The aim was to find which of 10 crystals that contain indium had a formation energy of -1.55 eV/atom, within 0.06 eV/atom. The formation energy was calculated for one candidate at a time with PET-OMat-S+D3(BJ) in UPET.

The table below lists the volume per atom of the candidates, taken from earlier calculations.

```
candidate           volume per atom (Å³)
YInN2 (I4_1/amd)                  13.633
ScIn5N6 (P31m)                    15.505
Ga3In3Te2Se4 (Cm)                 28.784
InTe (P6_3/mmc)                   35.430
Y2Sc2InN5 (C2/m)                  12.798
Ga5InSb6 (P3m1)                   29.856
Ga5InSb3As3 (P3m1)                26.825
ScAlInN3 (C2/m)                   10.688
In7Sb3As4 (R3m)                   31.301
Sc4InN5 (I4/m)                    11.518
```

Candidates were chosen using a trend seen in earlier results for crystals that contain indium, where a larger volume per atom mostly came with a higher formation energy.

The search started from Sc4InN5, which gave -1.66 eV/atom.

This was too low, so a crystal with a larger volume per atom came next: YInN2, with a volume per atom of 13.633 Å³. It gave -0.91 eV/atom.

The straight line through the two latest results met the target at a volume per atom of about 11.828 Å³, and Y2Sc2InN5, at 12.798 Å³, was the nearest candidate left. It gave -1.57 eV/atom.

The value was within the tolerance, so this crystal was taken as the result of the search.